We look for the biaxial strain in the (001) plane that gives PtMo3 (Pm-3n) a density of 12.437 g/cm³, within 0.030 g/cm³. Each run is a MACE-MPA-0 calculation in MACE 0.3.16. Runs were possible at a fixed set of settings only. These were -2, -1, 0, +1 and +2 %.

We start at 0 %. The result is 12.736 g/cm³. It is known that stretching a crystal usually lowers its density. With the value too high, the search turns to +1 %. The result there is 12.599 g/cm³. A linear estimate from the last two results points to about +2.2 %. We run the closest setting, +2 %, and get 12.456 g/cm³. The target is reached, and the search ends after three runs.